For BN (P-6m2), the biaxial strain in the (0001) plane that gives a density of 2.22 g/cm³, within 0.01 g/cm³, is sought with rev-vdW-DF2 calculations in VASP. Available settings for runs: 0, +1.5, +3 and +4.5 %, and none in between.

At +3 %, the result is 2.20 g/cm³. So far the result is too low, and stretching a crystal usually lowers its density. The search therefore moves to 0 %: 2.33 g/cm³.

One side of the target is at 0 %, the other at +3 %. The run at +1.5 %, between them, gives 2.26 g/cm³. No available setting hits 2.22 g/cm³. The results for the neighbours +1.5 % and +3 % bracket it without either falling within tolerance. The best is +3 % at 2.20 g/cm³. Linear interpolation estimates about +2.5 %.